I search 14 crystals that contain aluminium for a volume per atom of 16.936 Å³, within 0.600 Å³, calculating each candidate in turn with LAK in VASP.

For every candidate, the mean atomic mass is known in advance and given below.

| candidate | structure | mean atomic mass (u) |
|---|---|---|
| Al3WN2 | Imm2 | 48.8 |
| Al2Mo3 | P4/mbm | 68.4 |
| LiAlO2 | I4_1/amd | 16.5 |
| Y6Al2N | Fm-3m | 66.8 |
| LaLuAl2O6 | Imm2 | 46.4 |
| HfAl3 | Cu3Au type | 64.9 |
| Al4As3P | Pmm2 | 45.5 |
| ScAlN2 | P-6m2 | 25.0 |
| AlInB2O6 | R-3 | 25.9 |
| AlIn2BN4 | Cm | 40.4 |
| Al3Ni2Rh | P-3m1 | 50.2 |
| Al3SbPN | P3m1 | 41.3 |
| HfAlNi2 | Heusler | 80.7 |
| Al3InAs4 | P-43m | 61.9 |

For crystals that contain aluminium, earlier results link a higher mean atomic mass to a larger volume per atom in most cases. I pick candidates with this in mind.

I start with Al3Ni2Rh, which gives 12.691 Å³. That is too low, so I take a crystal with a higher mean atomic mass next: HfAl3, whose mean atomic mass is 64.9 u. It gives 17.010 Å³. That matches the target of 16.936 Å³ within the tolerance, and I stop after two runs.